This section describes how I searched for the strain along [111] under uniaxial stress at which the minimum direct gap of SiO2 (Fd-3m) equals 5.728 eV within 0.020 eV, with calculations at the r2SCAN level in GPAW. Only 0, +1.5, +3 and +4.5 % can be used as settings.

A first run at 0 % results in 6.052 eV. First run: an extreme setting, and the value is too high. There is nothing further out in that direction, so the search moves the other way. +1.5 % gives 5.967 eV. A linear estimate from the last two points gives about +5.7 %, so I chose the nearest available setting, +4.5 %. This yields 5.729 eV. The value is within the tolerance, so the search was complete after three runs.